### Ba2TiTaO6 (P4/mmm): setting the volume per atom by changing the biaxial strain in the (100) plane

The target is a volume per atom of 13.300 Å³ for Ba2TiTaO6 (P4/mmm), with a tolerance of 0.040 Å³. The biaxial strain in the (100) plane is varied, and each setting is calculated with PBE in Quantum ESPRESSO. Only the values -2, -1, 0, +1 and +2 % can be sampled in the calculations.

The starting point is 0 %. It gives 13.503 Å³. The value is too high at this point. We moved to -1 %, since stretching a crystal usually gives it more volume. The new value is 13.316 Å³. This is within the tolerance of the target. The search ends here.